# Finding the pressure that gives CrF6 (R-3) the wanted minimum direct gap

I searched for the pressure that gave CrF6 (R-3) a minimum direct gap of 1.79 eV within 0.01 eV, calculating each setting with r2SCAN+rVV10 in VASP. Runs were possible at 0, 2, 4 and 6 GPa and at no other settings.

At 0 GPa, the first result was 1.94 eV. The result from the first run, made at an end setting, was too high. Because no setting existed past that end, the search could only continue in one direction, and 2 GPa gave 1.91 eV. Still not far enough, though the direction was right, so I continued to 4 GPa. That gave 1.84 eV. From a linear estimate based on the last two runs, the target lay at about 5.4 GPa. I used 6 GPa, the nearest setting available, and got 1.79 eV. Since that was close enough to 1.79 eV, no further runs were needed.